On the choice of biaxial strain in the (0001) plane for a specified volume per atom in Si3Sn5 (P3m1)

For Si3Sn5 (P3m1), the biaxial strain in the (0001) plane is sought at which the volume per atom equals 30.03 Å³ within a tolerance of 0.06 Å³. The calculations use MACE-MPA-0 in MACE 0.3.16. At settings other than -1.5, -0.75, 0, +0.75 and +1.5 %, no runs could be done.

At 0 %, the first calculation yields 29.42 Å³. The current result is too low, and stretching a crystal usually gives it more volume. This fixes the side on which the next setting is chosen. At +0.75 % the calculation gives 29.71 Å³. A linear estimate from the last two results places the target near +1.58 %. The run is made at +1.5 %, the closest available setting, and yields 30.01 Å³. This lies within the tolerance, and the search ends after three runs.